# Screening crystals of four elements by maximum zone-centre phonon frequency without LO shift

The task is to find which of 11 crystals of four elements has a maximum zone-centre phonon frequency without LO shift of 395.36 cm⁻¹, within 20.00 cm⁻¹. The maximum zone-centre phonon frequency without LO shift is calculated for one candidate at a time with r2SCAN in the unnamed plane-wave code.

The table below lists the mean nearest-neighbour distance of every candidate, as known from earlier calculations.

\begin{tabular}{lrr}
\hline
candidate & structure & mean nearest-neighbour distance (Å) \\
\hline
Sr2SiGeO6 & Fm-3m & 1.991 \\
YGa2BN4 & P3m1 & 1.839 \\
AlGaSbAs & Pmm2 & 2.529 \\
MgZrTlAg & F-43m & 2.998 \\
GePb3TeSe3 & Cm & 2.819 \\
LaLu2YO6 & P4/mmm & 2.262 \\
Y2Sc3InN6 & C2/m & 2.273 \\
LiMg2GaS4 & I-42m & 2.348 \\
CaInAsO & P6\_3mc & 2.292 \\
Sc2GaIn2N5 & R3m & 2.236 \\
Al2In2As3P & Amm2 & 2.476 \\
\hline
\end{tabular}

For crystals of four elements, earlier results suggest that the maximum zone-centre phonon frequency without LO shift is mostly lower when the mean nearest-neighbour distance is larger. The choice of candidates follows this trend. The first candidate is Sc2GaIn2N5, and its maximum zone-centre phonon frequency without LO shift comes out as 644.45 cm⁻¹. That is too high, so the next candidate has a larger mean nearest-neighbour distance: AlGaSbAs, with 2.529 Å. It gives 348.69 cm⁻¹. The linear estimate from the last two results is a mean nearest-neighbour distance of about 2.483 Å. We take Al2In2As3P, the nearest candidate left with 2.476 Å, and obtain 386.83 cm⁻¹. This is the crystal the search was looking for.